**Search over biaxial strain in the (001) plane for the mean nearest-neighbour distance of Zn3CdTe2Se2 (Pm)**

At which biaxial strain in the (001) plane does Zn3CdTe2Se2 (Pm) have a mean nearest-neighbour distance of 2.528 Å? Tolerance 0.002 Å. Runs use Stillinger-Weber in LAMMPS. The available settings are -2.4, -1.2, 0, +1.2 and +2.4 %. Nothing in between can be run.

First calculation at 0 % gives 2.535 Å.

-2.4 % is next, because stretching a crystal usually moves its atoms apart and the value so far is too high. It gives 2.521 Å.

From a straight line through the last two results: about -1.2 %. Nearest setting, -1.2 %, gives 2.529 Å.

This is within the tolerance of the target. The search ends.

Table of runs, in order:

```
strain (%),mean nearest-neighbour distance (Å)
0,2.535
-2.4,2.521
-1.2,2.529
```